Here is the question. At which strain along [11-20] under uniaxial stress does the volume per atom of CoNiPt (P3m1) reach 12.24 Å³, within 0.01 Å³? We answer it with PBEsol calculations in VASP. Nothing between the listed points is computed. The available settings are -0.75, 0, +0.75 and +1.5 %.

Start with 0 %. The value comes out at 12.28 Å³.

The value came out too high. What we know is that stretching a crystal usually gives it more volume. So -0.75 % is the sensible next step. It gives 12.24 Å³. That is close enough to the target. The search took two runs.